We want the pressure at which TaNbP2 (P-6m2) has a maximum zone-centre phonon frequency without LO shift of 406 cm⁻¹, to within 2 cm⁻¹, and we find it with PBE calculations in CP2K. Runs are possible at 0, 4, 8 and 16 GPa, and at no other settings.

To begin with, a run at 0 GPa gives 393 cm⁻¹. The opening run sat at one end of the range of settings, and its value was too low. With only one direction left to explore, we move to 8 GPa, which produces 416 cm⁻¹. The linear estimate from the last two runs is about 4.5 GPa. The nearest setting to that is 4 GPa, and the run there gives 405 cm⁻¹. That is within the tolerance, so the search ends here after three runs.